To find which of 10 films with (11-20) faces that contain arsenic had an ionisation energy of 5.479 eV (tolerance 0.040 eV), I calculated the ionisation energy candidate by candidate using GPAW 26.7.0 with RPBE. All structures had been relaxed with PBEsol first, and the calculations here were done on those.

For each candidate, the band gap from earlier calculations is shown in the table.

```json
[
  {"candidate": "AlAs(11-20)", "crystal structure": "wurtzite", "film": "4.0 Å", "band gap (eV)": 2.07},
  {"candidate": "Cu2AsBr(11-20)", "crystal structure": "P3m1", "film": "5.3 Å", "band gap (eV)": 0.41},
  {"candidate": "K4ZnAs2(11-20)", "crystal structure": "R-3m", "film": "14.2 Å", "band gap (eV)": 0.48},
  {"candidate": "AlGa2AsP2(11-20)", "crystal structure": "P3m1", "film": "9.8 Å", "band gap (eV)": 0.93},
  {"candidate": "Al2Ga4SbAsP4(11-20)", "crystal structure": "–", "film": "8 Å, As at the surface", "band gap (eV)": 1.04},
  {"candidate": "In2SbAs(11-20)", "crystal structure": "P3m1", "film": "4.4 Å", "band gap (eV)": 1.58},
  {"candidate": "GaInAsN(11-20)", "crystal structure": "P3m1", "film": "7.2 Å", "band gap (eV)": 0.31},
  {"candidate": "In3AsP2(11-20)", "crystal structure": "P3m1", "film": "8.4 Å", "band gap (eV)": 1.24},
  {"candidate": "B2SbAs(11-20)", "crystal structure": "R3m", "film": "7.1 Å", "band gap (eV)": 0.42},
  {"candidate": "Mg2AsCl(11-20)", "crystal structure": "R3m", "film": "8.7 Å", "band gap (eV)": 1.03}
]
```

In earlier results for films with (11-20) faces that contain arsenic, the ionisation energy was mostly higher when the band gap was larger, which I used to pick the next candidate.

The first candidate was K4ZnAs2(11-20), and its ionisation energy came out as 2.780 eV.

Since the value was too low, I went for AlAs(11-20), with a larger band gap of 2.07 eV. It came out at 5.456 eV.

The result was within the tolerance, so the search among the crystals ended here after two runs.